**Finding the biaxial strain in the (001) plane that gives LiPN2 (I-42d) a chosen volume per atom**

The task: find the biaxial strain in the (001) plane at which LiPN2 (I-42d) has a volume per atom of 9.471 Å³, within 0.007 Å³. We calculate with PBE in Quantum ESPRESSO 7.5. Here the calculation accepts only a few settings, namely -1.5, -1, -0.5 and 0 %.

The first run, at −1.5 %, gives 9.385 Å³. The last value is too low, and stretching a crystal usually gives it more volume. So we step to −1 %, where the calculation returns 9.429 Å³.

A linear estimate from the last two runs points to about −0.52 %. We run at −0.5 %, the closest setting we have, and get 9.473 Å³. The result matches 9.471 Å³ within the tolerance, which ends the search.